We want a crystal among 11 crystals that contain tellurium whose effective hole mass is 0.569 mₑ to within 0.009 mₑ. Each candidate is calculated separately with PBEsol+D3(BJ) in SIESTA. Known band gaps from earlier calculations, one per candidate:

| candidate | band gap (eV) |
|---|---|
| Cd4TeSeS2 (Cm) | 0.6 |
| Ca4Te3Se (Pm-3m) | 1.5 |
| KLaTe2 (R-3m) | 1.3 |
| Zn3Cd3Te5S (P3m1) | 0.6 |
| Zn4Te3Se (P-43m) | 1.2 |
| Zn3TeS2 (P3m1) | 0.4 |
| CdPbTe2 (P3m1) | 0.6 |
| Zn2HgTe2Se (I-4m2) | 0.4 |
| Cd4Te2SeS (Cm) | 0.6 |
| Na5Li3Te4 (P-43m) | 2.6 |
| Mg3BeHg3Te7 (R3m) | 0.6 |

Among crystals that contain tellurium, a larger band gap has mostly gone with a larger effective hole mass in earlier results, and the search uses this.

We begin with Zn3TeS2. Its effective hole mass comes out as 0.246 mₑ. Since the value falls short of the target, we pick Ca4Te3Se, with a larger band gap of 1.5 eV. Its result is 0.296 mₑ. The last result is below the target, so Na5Li3Te4 follows, whose band gap of 2.6 eV is larger. It yields 0.573 mₑ. This crystal is the one that was looked for, so the search ends after three runs.